The task is to find the share of Ge replaced by C at which Si5Ge6Pb (Cm) has a lattice parameter b of 4.005 Å, to within 0.040 Å. The lattice parameter b is calculated with r2SCAN in VASP 6.6.1. Only the settings 0, 33.3, 50, 83.3 and 100 % are available for the runs, so the answer has to be one of these.

At 50 %, the first calculation gives 3.534 Å.

Too low so far. To learn which way the value moves, we make a second run at 100 %, which gives 3.174 Å.

This moved the value the wrong way. A run at 33.3 %, on the other side, gives 3.733 Å.

A straight line through the last two runs reaches the target at about 1 %. The nearest available setting is 0 %, which gives 3.997 Å.

This is within the tolerance of the target, so the search ends here.